Candidates from crystals of space group P-3m1 for a given density

Target: a density of 5.617 g/cm³, within 0.200 g/cm³, for one of 17 crystals of space group P-3m1. Calculations are done one at a time with rev-vdW-DF2 in CP2K 2026.2.

Listed below is the mean atomic mass of every candidate, known in advance.

```
candidate    mean atomic mass (u)
ZrTi2S6                        42
HfTi3S8                        48
Hf3TiS8                        70
ReMoS4                         68
Ta2NbC3                        82
Ti3Ta3Al2C4                    66
WTeSe                         130
Cs2PtF6                        64
Nb3C2                          61
SrMg2Sb2                       76
Sc4GeTe7                       95
GaBiI                         135
Hf2Se3S                       104
ReWS4                          83
Ta2Nb4C3                       86
W2Se3S                        106
SrZn2P2                        56
```

Among crystals of space group P-3m1, a higher mean atomic mass mostly goes with a higher density, according to earlier results. The choice follows this. The first calculation, for SrZn2P2, gives 4.490 g/cm³. To bring the value up, ReMoS4 is chosen (mean atomic mass 68 u, higher). Result: 6.359 g/cm³. The last two results, joined by a straight line, point to a mean atomic mass of about 63 u. Taking Cs2PtF6, at 64 u, gives 5.591 g/cm³. This crystal fits the target, and the search ends after three runs.